**Search over biaxial strain in the (001) plane for a target volume per atom of Al2In2CdHgO8 (Pm)**

The question addressed is at which biaxial strain in the (001) plane the volume per atom of Al2In2CdHgO8 (Pm) reaches 12.78 Å³, within 0.02 Å³. This is answered by PBE calculations in GPAW 26.7.0. Calculations can be carried out only at the following settings: -2.4, -1.6, -0.8 and 0 %.

A first run was made at −0.8 %, giving 12.67 Å³. The value obtained so far is too low. Since stretching a crystal usually gives it more volume, the next run is made with 0 %, which gives 12.79 Å³. The tolerance is met, so the search is ended here.